Matching a target elastic constant C13 among crystals that contain scandium

The search looked for an elastic constant C13 of 17.7 GPa, within 4.0 GPa, among 9 crystals that contain scandium. Each candidate was calculated in turn in UPET 0.3.1 at the PET-OMat-S+D3(BJ) level. The volume per atom of each candidate, known from earlier calculations, was as follows.

<table>
<tr><th>candidate</th><th>volume per atom (Å³)</th></tr>
<tr><td>YScGaN3 (P3m1)</td><td>11.7</td></tr>
<tr><td>Sc2GaIn2N5 (R3m)</td><td>11.5</td></tr>
<tr><td>ScInSe3 (P3m1)</td><td>26.1</td></tr>
<tr><td>YScAlN3 (P3m1)</td><td>11.2</td></tr>
<tr><td>YScInN3 (P3m1)</td><td>12.7</td></tr>
<tr><td>YSc3InN5 (I4mm)</td><td>12.2</td></tr>
<tr><td>Sc4InN5 (I4/mmm)</td><td>11.5</td></tr>
<tr><td>ScSbTe2S (R3m)</td><td>27.3</td></tr>
<tr><td>ScAl2InN4 (P4/mmm)</td><td>10.4</td></tr>
</table>

Among crystals that contain scandium, a larger volume per atom had mostly gone with a lower elastic constant C13 in earlier results. The choice was guided by this.

1. For the first candidate, ScAl2InN4, the result was 136.5 GPa.
2. A candidate with a larger volume per atom was needed because the result was too high. ScSbTe2S, with 27.3 Å³, gave 21.4 GPa.

The result for ScSbTe2S, 21.4 GPa, met the target, so no further candidates were calculated.